Which of 10 crystals that contain nitrogen has an effective electron mass of 0.186 mₑ, within 0.030 mₑ? The effective electron mass is calculated with PBEsol in Quantum ESPRESSO 7.5, one candidate at a time. The table below lists the band gap for each candidate, taken from earlier calculations.

| candidate | structure | band gap (eV) |
|---|---|---|
| Al2GaInN4 | R3m | 1.016 |
| ScInN2 | I-42d | 1.832 |
| Sc5In3N8 | P3m1 | 0.915 |
| Al3P2N | I-4m2 | 0.795 |
| MgTiIn2N4 | P-6m2 | 0.430 |
| Zr3N2O3 | Cmc2_1 | 2.781 |
| VZn3N3 | P6_3/mmc | 0.465 |
| HfSi5N8 | I-4 | 3.371 |
| Al5GaN6 | Amm2 | 2.788 |
| YZn2InSi2N6 | P1 | 1.894 |

We can be guided by a trend seen before in crystals that contain nitrogen: those with a larger band gap mostly have a larger effective electron mass. The first candidate is Al5GaN6, and its effective electron mass comes out as 0.303 mₑ. Too high. We therefore choose YZn2InSi2N6, whose band gap is smaller (1.894 eV), and find 0.270 mₑ. Since the value is too high, we look for a smaller band gap. ScInN2, at 1.832 eV, gives 0.448 mₑ. For ScInN2 the result moved the wrong way. The band gap is a useful guide but not a complete one, so we continue. We are above the target, so we move to Sc5In3N8, with a smaller band gap of 0.915 eV. Its result is 0.195 mₑ. Since this crystal meets the target, the search is finished after four runs.